## Target Debye temperature in crystals that contain platinum

The question is which of 14 crystals that contain platinum reaches a Debye temperature of 231.33 K, with a tolerance of 8.00 K. Candidates are calculated individually with PET-MAD-S 1.6 in UPET. The table lists the volume per atom of each candidate, taken from earlier calculations.

```
candidate              volume per atom (Å³)
PtGe4 (Ccce)                           17.8
InPt7 (Fm-3m)                          15.7
AuPt3 (Cu3Au type)                     15.8
ZnPt3 (Cu3Au type)                     14.8
PtRu9 (P-6m2)                          13.7
InPtSn (half-Heusler)                  22.1
La3Pt3As4 (I-43d)                      22.2
PtSnSe4 (Imma)                         25.8
ZrPtGe2 (Pmn2_1)                       18.0
AlCu2Pt (P-3m1)                        13.5
PtIrSi2 (Pmn2_1)                       14.6
PtGe4Te3Se2 (Cm)                       24.0
Pt3Sn (Cu3Au type)                     16.2
K2PtCl6 (Fm-3m)                        26.2
```

The candidates are crystals that contain platinum. For such crystals that contain platinum, earlier results link a larger volume per atom with a lower Debye temperature in most cases. The choice relies on this link.

The first calculation, for PtIrSi2, yields a Debye temperature of 385.56 K. The value exceeds the target, so the search moves to a larger volume per atom. La3Pt3As4, at 22.2 Å³, gives 235.50 K. This crystal is the one that was looked for, and the search ends here.